For TiFe2Sn (Heusler), the shear strain between [001] and [110] giving a mean nearest-neighbour distance of 2.5669 Å, with a tolerance of 0.0020 Å, was searched for. The calculations were carried out at the PBE level using VASP 6.6.1. The accessible settings are restricted to 0, +1.12, +2.25 and +3.38 %, and no runs are possible at any other value.

At 0 %, a value of 2.6133 Å was obtained in the first run. A value above the target was obtained in the first run, which used a setting at one end of the range. The search is therefore continued on the one remaining side, with +2.25 %. The result is 2.5821 Å. A straight line through the last two runs reaches the target at about +3.3 %. The nearest available setting, +3.38 %, was used next and gave 2.5664 Å. The tolerance is met, and the search is concluded with three runs in total.